**Searching among crystals of space group Cm that contain phosphorus for a crystal with a given maximum zone-centre phonon frequency without LO shift**

Here I look among 11 crystals of space group Cm that contain phosphorus for one with a maximum zone-centre phonon frequency without LO shift of 295 cm⁻¹ within 10 cm⁻¹, calculating each candidate in turn with PET-MAD-S 1.6 in UPET. From earlier calculations, the candidates have the following bulk moduli.

```
candidate   bulk modulus (GPa)
AlIn5As2P4               63.54
AlGa3PN3                151.86
In7AsP6                  63.43
Al7AsP6                  77.97
Ga7AsP6                  75.63
Ga7Sb3P4                 62.61
Al3Ga3P2N4              147.59
Ga3SbAsP                 62.01
TaNb5AsP5               166.40
In4Sb3P                  47.14
Al6Sb3As2P               59.55
```

Earlier results for crystals of space group Cm that contain phosphorus show that those with a higher bulk modulus mostly have a higher maximum zone-centre phonon frequency without LO shift. I use this to choose the next candidate. First I calculate Al3Ga3P2N4: 732 cm⁻¹. The result is above the target. Next I try In4Sb3P, whose bulk modulus is lower (47.14 GPa), and obtain 293 cm⁻¹. This crystal is the answer, and I need no further candidates.